Out of 12 crystals that contain sodium, we want the one with a formation energy of −2.365 eV/atom within 0.040 eV/atom. The formation energy comes from RPA@r2SCAN calculations in VASP 6.6.1, done candidate by candidate. We did not relax the structures again here. They come from an earlier relaxation with HSE06. The table below lists the mean atomic mass of each candidate, which is already known.

<table>
<tr><th>candidate</th><th>structure</th><th>mean atomic mass (u)</th></tr>
<tr><td>NaLi3C2O6</td><td>P-3m1</td><td>14</td></tr>
<tr><td>NaNbO3</td><td>P4mm</td><td>33</td></tr>
<tr><td>NaSr2AuO4</td><td>P4/mmm</td><td>57</td></tr>
<tr><td>NaN3</td><td>R-3m</td><td>16</td></tr>
<tr><td>NaCdF3</td><td>cubic perovskite</td><td>38</td></tr>
<tr><td>NaNbO3</td><td>cubic perovskite</td><td>33</td></tr>
<tr><td>NaGaO2</td><td>R-3m</td><td>31</td></tr>
<tr><td>KNaTaNbO6</td><td>Pmmm</td><td>43</td></tr>
<tr><td>NaLiTa2O6</td><td>R3</td><td>49</td></tr>
<tr><td>KNaNb2O6</td><td>P4/mmm</td><td>34</td></tr>
<tr><td>NaScO2</td><td>R-3m</td><td>25</td></tr>
<tr><td>Na2CO3</td><td>P6_3/mmc</td><td>18</td></tr>
</table>

For crystals that contain sodium, earlier results show a formation energy that is mostly lower where the mean atomic mass is higher. We let this guide which candidate to try. The first candidate is KNaTaNbO6. Its formation energy comes out as −2.750 eV/atom. Below target, so we go to NaCdF3, whose mean atomic mass is lower at 38 u. Result: −2.385 eV/atom. This is close enough to the target of −2.365 eV/atom, and the search ends with this crystal after two runs.